**Search over biaxial strain in the (11-20) plane for a prescribed mean nearest-neighbour distance of ScGaO3 (P6_3/mmc)**

Using the unnamed code with r2SCAN, we determined which biaxial strain in the (11-20) plane brings the mean nearest-neighbour distance of ScGaO3 (P6_3/mmc) to 1.9824 Å, allowing a deviation of 0.0020 Å. Runs are available at -2.4, -1.2, 0, +1.2 and +2.4 % and at no other settings.

The initial setting of -2.4 % results in 1.9406 Å.

Because stretching a crystal usually moves its atoms apart, a result that is too low points towards -1.2 %. The calculation at that setting gives 1.9531 Å.

From the last two runs, a linear estimate puts the target at approximately +1.6 %. At +1.2 %, the closest available setting, the value is 1.9746 Å.

A linear estimate based on the last two points places the target near +2.1 %. We therefore ran at +2.4 %, the closest setting available, and obtained 1.9831 Å.

This meets the target within the tolerance, and the search is therefore complete.